This part of the report searches for the biaxial strain in the (010) plane that gives RuWO4 (Cmmm) an in-plane stress of -13.3 GPa, within 1.0 GPa, based on calculations with PET-MAD-S 1.6 in UPET. Only the settings -2, -1, +1 and +2 % were available for the runs.

Starting at +1 %, the calculation returns 5.3 GPa. It is known that more stretching needs more tensile stress. As the current value was too high, this pointed towards -2 %, and that run returned -13.0 GPa. This value is sufficiently close to the target, and so no further runs were needed.